This experiment searches 12 crystals of three elements for an effective electron mass of 0.285 mₑ, allowing 0.030 mₑ either way. Each candidate is calculated separately with PBE, using GPAW 26.7.0. Earlier calculations give the minimum direct gap for every candidate, as the following table shows.

\begin{tabular}{lrr}
\hline
candidate & structure & minimum direct gap (eV) \\
\hline
GeSnO4 & F-43m & 1.761 \\
Sr2ZnP2 & Ibam & 1.090 \\
Al2TlP3 & I-4m2 & 1.073 \\
SnTe2O6 & Pa-3 & 3.313 \\
Ba2MgCl6 & P-3m1 & 4.271 \\
CaPbSe2 & R-3m & 1.369 \\
Tl3BiF6 & Fm-3m & 2.630 \\
Al2GaAs3 & Imm2 & 1.191 \\
MgCO3 & R-3c & 5.672 \\
Na2ZnO2 & Ibam & 1.423 \\
ZrSn3S8 & R-3m & 0.748 \\
HfSiO4 & Pmc2\_1 & 5.092 \\
\hline
\end{tabular}

Earlier results for crystals of three elements show that those with a larger minimum direct gap mostly have a larger effective electron mass. This guides the choice of the next candidate.

We start with SnTe2O6. Its effective electron mass comes out as 0.497 mₑ. The value is too high. We move to a smaller minimum direct gap and take GeSnO4 (1.761 eV), which gives 0.273 mₑ. That is within the tolerance, so this is the crystal the search was meant to find.